To find which of 10 crystals of space group R-3c that contain oxygen has a band gap within 0.200 eV of 0.962 eV, I calculated the candidates in turn with PBE+D3(BJ), using CP2K.

Here is the volume per atom for each candidate, taken from earlier calculations:

```
candidate  volume per atom (Å³)
LuBO3                     11.41
In2O3                     13.22
CaCO3                     12.39
ZnCO3                      9.63
TeO3                      12.29
KBiO3                     15.35
Al2O3                      8.60
LiBiO3                    12.30
LaAlO3                    10.96
CuBiO3                    13.55
```

Earlier results for crystals of space group R-3c that contain oxygen show that those with a larger volume per atom mostly have a smaller band gap, so I used that to guide my choice. I began with CuBiO3 and found a band gap of 0.000 eV. As the last result was too low, the search moved to a smaller volume per atom and took CaCO3 (12.39 Å³), giving 5.074 eV. A straight line through the last two results puts the target at a volume per atom of about 13.33 Å³. Of the crystals left, In2O3 comes nearest (13.22 Å³), and it gave 0.892 eV. So this is the crystal I was looking for, and I stopped after three runs.